### Reaching a set density in Fe2PCl (P4mm) by changing the strain along [110] under uniaxial stress

For Fe2PCl (P4mm), which strain along [110] under uniaxial stress brings the density to 4.46 g/cm³, within 0.01 g/cm³? We calculate it with rev-vdW-DF2, using VASP. Any run has to use one of -2, -1, 0, +1 and +2 %. Settings in between are not available.

The first calculation is at −1 %, and it gives 4.44 g/cm³. The current value is too low, and stretching a crystal usually lowers its density. So the next run uses −2 %. The result is 4.47 g/cm³. This is close enough to 4.46 g/cm³, within the tolerance. The search ends after two runs.